Our aim is a mean nearest-neighbour distance of 1.52 Å for CaCO3 (R-3c), within 0.01 Å, by choosing the pressure. We find the right setting through PET-OMat-S calculations done with UPET. Calculations can be run only at the settings 0, 5, 10 and 20 GPa.

Our starting point is 5 GPa. There the result is 1.50 Å.

We know that pressure usually brings the atoms closer together. With the current value too low, this points to 0 GPa as the next setting, and the run there gives 1.52 Å. This meets the target: at 0 GPa the value is 1.52 Å, against the target of 1.52 Å. The search took two runs.